The goal is an elastic constant C12 of 14.76 GPa, with a tolerance of 3.00 GPa, among 15 crystals that contain potassium. We work through them one by one with r2SCAN calculations in the unnamed code. The table below lists the formation energy for every candidate, taken from earlier calculations.

| candidate | formation energy (eV/atom) |
|---|---|
| Rb2KTa2NbO9 (P3m1) | -2.8139 |
| KLaZr2O6 (P4/mmm) | -3.4830 |
| K4I3Cl (Im-3m) | -1.8369 |
| RbKSn2O3 (R-3m) | -1.5774 |
| K2TaBiO6 (Fm-3m) | -2.0747 |
| KNa2AgO2 (I4mm) | -1.1052 |
| KZnF3 (cubic perovskite) | -2.8339 |
| KLaTi2O6 (Fm-3m) | -3.3031 |
| K2AlAgCl6 (Fm-3m) | -1.7488 |
| KLaHf2O6 (Fm-3m) | -3.4498 |
| K2O (antifluorite) | -1.1649 |
| K2ZnCdP2 (P-6m2) | -0.4990 |
| K4TaSbO6 (P3) | -2.0389 |
| KLaSn2O6 (Fm-3m) | -2.2844 |
| KLaZr2O6 (Fm-3m) | -3.3798 |

The choice is guided by earlier results for crystals that contain potassium, in which a higher formation energy mostly came with a lower elastic constant C12.

Let's begin with KZnF3. Its elastic constant C12 is 54.70 GPa. Since that's too high, we look for a higher formation energy. For K2AlAgCl6 the formation energy is -1.7488 eV/atom, and the result is 22.64 GPa. A linear estimate from the last two results points to a formation energy of roughly -1.4821 eV/atom. So we take RbKSn2O3, whose formation energy is -1.5774 eV/atom, and get 24.69 GPa. The rule of thumb doesn't hold for RbKSn2O3: the result got further from the target, so other things matter besides the formation energy. We're over the target, so the next candidate should have a higher formation energy. K2O has -1.1649 eV/atom, and it comes out at 14.99 GPa. That meets the target of 14.76 GPa within the tolerance, so this crystal is the answer. The search took four runs.